**A search among crystals of four elements for a crystal with a given transverse speed of sound**

Which of 14 crystals of four elements has a transverse speed of sound of 3.582 km/s, within 0.100 km/s? We calculate the transverse speed of sound one candidate at a time with PET-MAD-S 1.6 in UPET 0.3.1. The following table collects the mean atomic mass, which is known in advance for all candidates.

| candidate | structure | mean atomic mass (u) |
|---|---|---|
| Ga4In4As3P5 | P1 | 69.9 |
| LuYMgOs | F-43m | 119.6 |
| ZnCd2HgSe4 | Cm | 100.8 |
| Cs2NaLaCl6 | Fm-3m | 64.0 |
| Zr2HfTiN4 | Pmm2 | 58.1 |
| TaW2MoSi8 | P2/m | 72.4 |
| In4As2PN | R3m | 81.8 |
| Ti4InGeC2 | P-6m2 | 50.4 |
| WMoSiC | P3m1 | 80.0 |
| ZrPd3Si3Ge | Pm | 70.9 |
| Pb3TeSeS | P3m1 | 143.4 |
| Ca2Li2SbAs | Pmm2 | 48.5 |
| In4SbAs2P | P-42m | 95.2 |
| Ta2Si2Ge3C | Cmm2 | 81.0 |

Since earlier results for crystals of four elements show a higher mean atomic mass mostly accompanying a lower transverse speed of sound, the search among them relied on this tendency. Starting with ZnCd2HgSe4, the calculated transverse speed of sound is 1.674 km/s. The value falls short of the target, so the next candidate has a lower mean atomic mass. This is Ti4InGeC2, with 50.4 u, and it gives 3.992 km/s. The straight line through the last two points reaches the target at a mean atomic mass near 59.3 u, and Zr2HfTiN4, whose mean atomic mass of 58.1 u is closest among those left, yields 4.469 km/s. The result for Zr2HfTiN4 moved away from the target, against the rule of thumb, so the mean atomic mass is not all that counts. The search continues. With the result too high, the search moves to WMoSiC, whose mean atomic mass of 80.0 u is higher, and obtains 3.650 km/s. This crystal therefore meets the target of 3.582 km/s, which completes the search after four runs.